To find the biaxial strain in the (001) plane that brings the volume per atom of CdS (zinc blende) to 26.434 Å³ within 0.020 Å³, a series of PBE calculations was run in CP2K. Calculations are, however, available only at 0, +1.5, +3 and +4.5 %, so the answer must be drawn from these settings alone.

The first run, at 0 %, gives 26.236 Å³. It is known that stretching a crystal usually gives it more volume. As the result obtained so far is too low, the search moves accordingly to +1.5 %, where the value is 26.444 Å³. With the target met to within the tolerance, nothing further is required.